At which biaxial strain in the (010) plane does SnSiO4 (Cmmm) reach a band gap of 2.10 eV, within 0.02 eV? This is answered with PBE calculations in CP2K. The geometries used here come from an earlier relaxation with PBEsol. Only the settings -1, -0.5, 0, +0.5 and +1 % are available for calculation.

The search starts at -0.5 %, which gives 2.24 eV.

Too high a value results. A second run at +0.5 % is made to find the direction and gives 1.99 eV.

From a straight line through the last two results, the target lies at about +0.06 %. The next run is at 0 % and gives 2.11 eV.

This is within the tolerance. The search is complete.